Locating a target shear modulus among crystals that contain cobalt

Which of 11 crystals that contain cobalt reaches a shear modulus of 56.19 GPa, within 2.00 GPa? Each candidate is calculated in turn with SevenNet-l3i5 in SevenNet 0.13.0.

For each candidate the volume per atom is known from earlier calculations and appears in the following table.

| candidate | structure | volume per atom (Å³) |
|---|---|---|
| Co6Si5Ge | Pmm2 | 11.37 |
| Co6NiPt | P-6m2 | 11.51 |
| CoPd2PtSi4 | Pm | 14.29 |
| MnCoPd3Pt3 | Pmm2 | 14.98 |
| Li11Co2 | I-43m | 16.47 |
| CoNi2WO6 | R3 | 10.89 |
| VCoSi | half-Heusler | 13.47 |
| CdFeCoPb | P4mm | 16.98 |
| Al4CoNi2Ir | Pmmm | 12.51 |
| Cr4FeCoB4 | P4/m | 8.89 |
| Co2NiPdSn4 | P-3m1 | 18.15 |

The choice is guided by earlier results for crystals that contain cobalt, in which the shear modulus is mostly lower where the volume per atom is larger.

Starting with CoNi2WO6, the result is 59.94 GPa. Since the result is too high, Co6Si5Ge is taken next, with its larger volume per atom of 11.37 Å³. It gives 61.58 GPa. For Co6Si5Ge, the result departs from the target despite the rule of thumb. The volume per atom is evidently not the only factor, and the search proceeds. Since the result is too high, Co6NiPt is taken next, with its larger volume per atom of 11.51 Å³. It gives 70.32 GPa. The rule of thumb fails for Co6NiPt, whose result moved away from the target, so more than the volume per atom is at work. The search goes on. Since the result lies above the target, the next candidate should have a larger volume per atom. The choice is Al4CoNi2Ir (12.51 Å³), giving 56.85 GPa. With 56.85 GPa, Al4CoNi2Ir meets the target of 56.19 GPa after four runs.